The task is to find, among 13 crystals that contain arsenic, a crystal whose Young's modulus is 58.56 GPa to within 4.00 GPa. Candidates are computed one by one with PET-OMat-S+D3(BJ) in UPET 0.3.1.

The following table collects the mean nearest-neighbour distance of the candidates, as found in earlier calculations.

| candidate | structure | mean nearest-neighbour distance (Å) |
|---|---|---|
| LaAsI6 | R3 | 2.91 |
| In4SbAsP2 | Amm2 | 2.61 |
| As2Te2Se | R-3m | 2.80 |
| BaCa2AsP | P4mm | 2.85 |
| AlIn4Sb3As2 | R3m | 2.68 |
| AlGa2BAs4 | Pm | 2.27 |
| Ga5AsP4 | Imm2 | 2.37 |
| Al2AsP | Cm | 2.38 |
| AlIn3SbAsP2 | Pm | 2.53 |
| Al3Ga3AsP5 | P3m1 | 2.37 |
| Al2Ga2In2Sb5As | Pm | 2.63 |
| Ga2AsP | R3m | 2.38 |
| Al4In8SbAsP10 | Cm | 2.45 |

For crystals that contain arsenic, previous results suggest that the Young's modulus is mostly lower where the mean nearest-neighbour distance is larger. The choice is guided by this.

The first candidate is LaAsI6, with a Young's modulus of 15.17 GPa. The value is below the target, so we turn to a crystal with a smaller mean nearest-neighbour distance. For Al2Ga2In2Sb5As, at 2.63 Å, the result is 64.33 GPa. From a straight line through the last two results, the target should lie at a mean nearest-neighbour distance of about 2.66 Å. Among the remaining crystals, AlIn4Sb3As2 is closest with 2.68 Å. Its result is 54.86 GPa. So this crystal is the answer, matching 58.56 GPa closely enough.